Selecting from crystals of space group I-4m2 by elastic constant C13

Among 10 crystals of space group I-4m2, which reaches an elastic constant C13 of 46 GPa to within 4 GPa? Calculations with Quantum ESPRESSO at the PBEsol level, one crystal at a time, decide it.

The formation energy of each candidate is known from earlier calculations and listed below.

```json
[
  {"candidate": "Zn2BeSeS2", "formation energy (eV/atom)": -0.817},
  {"candidate": "AlGa2P3", "formation energy (eV/atom)": -0.461},
  {"candidate": "Hg3Se2S", "formation energy (eV/atom)": -0.184},
  {"candidate": "MgHg2Te3", "formation energy (eV/atom)": -0.342},
  {"candidate": "MgScSe2I", "formation energy (eV/atom)": -1.228},
  {"candidate": "AlGa2SbP2", "formation energy (eV/atom)": -0.310},
  {"candidate": "AlGa2AsP2", "formation energy (eV/atom)": -0.425},
  {"candidate": "B3PN2", "formation energy (eV/atom)": -0.623},
  {"candidate": "ScAl2N3", "formation energy (eV/atom)": -1.485},
  {"candidate": "Zn2HgS3", "formation energy (eV/atom)": -0.593}
]
```

For crystals of space group I-4m2, earlier results mostly pair a higher formation energy with a lower elastic constant C13, and this guides the search. The first candidate is AlGa2SbP2, with an elastic constant C13 of 53 GPa. Since the value is too high, we pick Hg3Se2S with its higher formation energy (-0.184 eV/atom) and obtain 48 GPa. That matches 46 GPa within tolerance, and this crystal is the one looked for, found after two runs.